# A search over biaxial strain in the (001) plane for the wanted in-plane stress of CaSn3Se2S2 (P4/mmm)

Which biaxial strain in the (001) plane brings the in-plane stress of CaSn3Se2S2 (P4/mmm) to 1.259 GPa? We accept anything within 0.300 GPa. To find out, we run r2SCAN in the unnamed code. There are runs at -2, -1, +1 and +2 %. Those are the only settings we can use.

The search begins at -1 %, which gives -1.539 GPa. Right now we are too low. From physics, more stretching needs more tensile stress. So the next run should use +1 %. That run gives 1.364 GPa. That is close enough to the target. The search took two runs. If we interpolate between the runs, we get about +0.93 % for exactly 1.259 GPa.